Which biaxial strain in the (001) plane gives Ca2ZrSnS6 (P2_1/c) a density of 3.638 g/cm³, within 0.005 g/cm³? Runs with r2SCAN in VASP settle the question. Calculations are available only at the following settings: -0.8, 0, +0.8 and +1.6 %.

At 0 %, the first run yields 3.600 g/cm³. It is known that stretching a crystal usually lowers its density. As the value is too low, the search moves to −0.8 % and obtains 3.636 g/cm³. With this value inside the tolerance, the search is complete after two runs.